### Tuning the mean nearest-neighbour distance of TiWN2 (R-3m) by pressure

We search for the pressure that brings the mean nearest-neighbour distance of TiWN2 (R-3m) to 2.116 Å. The tolerance is 0.001 Å. All runs use PET-OMAD-S in UPET. We can run at 0, 1.5, 3 and 4.5 GPa. No other settings are possible.

First run: at 4.5 GPa, the value is 2.106 Å.

The value so far is too low. We know that pressure usually brings the atoms closer together. This points to 1.5 GPa as the next setting. It gives 2.112 Å.

By a linear estimate, the target lies at about −0.5 GPa. The next run is at 0 GPa, the nearest available setting. It yields 2.116 Å.

This result meets the target. The search stops after three runs.